Which pressure gives I (I4/mmm) the wanted mean nearest-neighbour distance

We search for the pressure that brings the mean nearest-neighbour distance of I (I4/mmm) to 3.196 Å, with a tolerance of 0.008 Å. Each run uses r2SCAN+D3(BJ) in VASP 6.6.1. The calculations can be set up for the following settings and no others: 0, 2, 4 and 6 GPa.

We start at 0 GPa and obtain 3.212 Å. The value so far is too high. Since pressure usually brings the atoms closer together, the next run uses 2 GPa. It gives 3.171 Å. The settings 0 GPa and 2 GPa are neighbours, and the target of 3.196 Å lies between their results. Neither result is within the tolerance. The closest is 0 GPa, with 3.212 Å. A straight line between the two results reaches the target at about 0.8 GPa.